Question: at which pressure does HgRuP2 (R3m) reach a mean nearest-neighbour distance of 2.2897 Å, to within 0.0020 Å? The answer comes from PBE calculations run in VASP 6.6.1. Keep in mind that results exist only at 0, 1.5, 3 and 6 GPa.

The search begins at 0 GPa, with a result of 2.3077 Å.

The value so far is too high. Since pressure usually brings the atoms closer together, the next setting to try is 3 GPa, which gives 2.2885 Å.

This is close enough to the target of 2.2897 Å, and the search ends after two runs.

By interpolation between runs, the setting for exactly 2.2897 Å is about 2.81 GPa.